**A search among crystals that contain germanium for a chosen minimum direct gap**

Calculations with PBEsol in VASP were made, one candidate at a time, to find which of 16 crystals that contain germanium reached a minimum direct gap of 1.60 eV, within 0.10 eV.

The table below lists the mean nearest-neighbour distance of the candidates, as obtained in earlier calculations.

| candidate | mean nearest-neighbour distance (Å) |
|---|---|
| SiGe3O8 (P2) | 1.8256 |
| GeCN2O (P2_1) | 1.5109 |
| Ge4SnTe5 (R3m) | 2.8795 |
| HfTi2GeO8 (P422) | 1.9178 |
| HfGeO4 (P312) | 1.7811 |
| Ge2O3 (P2_1/c) | 1.9213 |
| HfSiGePbO8 (Imm2) | 1.8732 |
| SrCaGe (Pnma) | 3.0950 |
| Si5GeN8 (R-3m) | 1.8186 |
| Cd2SiGeN4 (P2_1) | 1.8982 |
| GeTeO4 (Cmmm) | 1.9597 |
| CsRb5Au2Ge8 (Pmm2) | 2.8917 |
| Zn2GeO4 (I-42d) | 1.8234 |
| Ge3SnTe4 (C2/m) | 2.9562 |
| HfGeSn2P4 (Cm) | 2.4024 |
| ZrGe2SnO6 (Amm2) | 2.0154 |

In selecting candidates, I relied on the trend found earlier for crystals that contain germanium: those with a larger mean nearest-neighbour distance mostly showed a smaller minimum direct gap.

The search began with CsRb5Au2Ge8, which gave 0.98 eV. To bring the value up, the search moved to a smaller mean nearest-neighbour distance: Ge4SnTe5, with 2.8795 Å, gave 0.48 eV. For Ge4SnTe5 the result went the wrong way, which showed that the mean nearest-neighbour distance alone did not determine the outcome. The search was nevertheless continued. To bring the value up, the search moved to a smaller mean nearest-neighbour distance: HfGeSn2P4, with 2.4024 Å, gave 0.67 eV. The value fell short of the target, and ZrGe2SnO6, whose mean nearest-neighbour distance of 2.0154 Å was smaller, was calculated next. It gave 1.59 eV. The search therefore ended with this crystal, which came within the tolerance of the target.